Finding the biaxial strain in the (0001) plane at which LuNbSe4 (P-6m2) has a given density of states near the Fermi level

Exercise: at which biaxial strain in the (0001) plane does the density of states near the Fermi level of LuNbSe4 (P-6m2) reach 1.100 states/eV per atom, within 0.006 states/eV per atom? We answer this with calculations using PBE in CP2K 2026.2. Before these calculations, the structures had been relaxed with PBE+D3(BJ). The allowed settings are -1, -0.5, 0, +0.5 and +1 %. We cannot run a calculation at any other setting.

We start at -1 %. The result is 1.010 states/eV per atom. The first run used a setting at one end of the range, and its value is too low. Only settings on one side remain. The next run uses -0.5 %. It gives 1.035 states/eV per atom.

A straight line through the last two runs reaches the target at about +0.80 %. The nearest setting available is +1 %. It gives 1.114 states/eV per atom. Draw a straight line through the last two results. It meets the target near +0.73 %. We run at +0.5 %, the closest setting. The result is 1.085 states/eV per atom. The answer is that no available setting works. The target 1.100 states/eV per atom lies between the results of the neighbours +0.5 % and +1 %, and both are outside the tolerance. The closest is +1 %, giving 1.114 states/eV per atom. A straight line through the two results reaches the target near +0.76 %.